**Finding the strain along [001] under uniaxial stress that gives Si2GeO6 (C2) a set volume per atom**

The task: find the strain along [001] under uniaxial stress that gives Si2GeO6 (C2) a volume per atom of 14.05 Å³, within 0.02 Å³. We calculate with rigid-ion Morse in LAMMPS 22 Jul 2025. Our data set gives results at -1.2, 0, +1.2 and +2.4 % only.

We start at 0 %. The result is 13.73 Å³.

Physics points the way here: stretching a crystal usually gives it more volume. With the value too low, we pick +1.2 %. The result is 13.88 Å³.

We draw a straight line through the last two results. It hits the target near +2.6 %. We run at +2.4 %, the closest setting, and get 14.04 Å³.

This meets the target of 14.05 Å³. The search ends.